# Adjusting biaxial strain in the (10-10) plane to reach a target density for SiGe9 (R3m)

The aim is to find the biaxial strain in the (10-10) plane at which the density of SiGe9 (R3m) reaches 4.61 g/cm³, within 0.01 g/cm³. This is determined with GFN1-xTB calculations in tblite. Runs are available at -1.5, 0, +1.5 and +3 % and at no intermediate or further settings.

Starting at 0 %, the calculated value is 4.69 g/cm³. Because stretching a crystal usually lowers its density, a value that is too high indicates which side to search. The next setting was +3 %, and the result was 4.52 g/cm³. A straight line through the last two runs reaches the target at about +1.4 %. The nearest available setting is +1.5 %, which gives 4.60 g/cm³. This is sufficiently close to the target of 4.61 g/cm³, so the search ends after three runs.